### Which of the crystals that contain cadmium reaches a given electronic permittivity

The question here is which of 12 crystals that contain cadmium reaches an electronic permittivity of 4.438, within 0.100. Candidates are calculated one after the other with r2SCAN, using the unnamed plane-wave code.

Earlier calculations give the band gap for every candidate, as shown in the following table.

| candidate | band gap (eV) |
|---|---|
| CdS (P3m1) | 1.56 |
| Zn3CdS4 (P-43m) | 2.30 |
| Cd3Cl4F2 (I4/mmm) | 3.22 |
| Mg2Zn2CdSe5 (Imm2) | 2.00 |
| Cd2BrCl3 (P-6m2) | 1.62 |
| MgCd2Se3 (Cc) | 1.74 |
| CsCdF3 (cubic perovskite) | 4.15 |
| MgCd3S4 (I-42m) | 2.12 |
| MgCdSe2 (P3m1) | 1.91 |
| GaCd2AgS4 (I-42m) | 1.45 |
| CdSiO3 (R-3) | 3.10 |
| Zn5CdTe6 (P31m) | 1.65 |

Within crystals that contain cadmium, previous results show an opposite trend between the two properties: as the band gap increases, the electronic permittivity mostly decreases. The next candidate is chosen with this in mind. First, Zn5CdTe6 is calculated. Its electronic permittivity is 7.622. To bring the result down, the search picks a crystal with a larger band gap: Cd3Cl4F2 (3.22 eV). It gives 2.656. That is below the target. The next candidate therefore has a smaller band gap: Zn3CdS4, at 2.30 eV, which gives 5.468. That is above the target. The next candidate therefore has a larger band gap: CdSiO3, at 3.10 eV, which gives 3.804. The search ends here without a match. Judging by the results so far and by the rule that guided the search, the wanted crystal should have a band gap between 2.30 eV and 3.10 eV, but none of the untried candidates lies in that range. The closest result was that of CdSiO3, at 3.804.